Here is a search problem. Which of these 9 crystals of space group Imm2 has a formation energy of −0.5659 eV/atom to within 0.0700 eV/atom? We answer it with GPAW 26.7.0 at the r2SCAN level, one candidate after another. We start from the volume per atom of the candidates, which earlier calculations provide:

```
candidate	volume per atom (Å³)
Ti2SiGeO8	9.530
In3BiTe4Se2	29.334
Pd3Rh5W	14.397
In2B3As5	18.678
Hf2Nb3C2N3	11.352
Si2SnPbO8	10.403
ZnCd2Te2Se	30.524
ZrHf3N4	11.736
CsRbPdBr5Cl	32.718
```

Earlier results for crystals of space group Imm2 show that those with a larger volume per atom mostly have a higher formation energy. We use this to guide the choice.

The first candidate is Ti2SiGeO8. Its formation energy comes out as −2.7346 eV/atom.

Being below the target, the result points to a larger volume per atom. For ZnCd2Te2Se (volume per atom 30.524 Å³), the calculation gave −0.6107 eV/atom.

That matches the target of −0.5659 eV/atom, so the search ends with this crystal.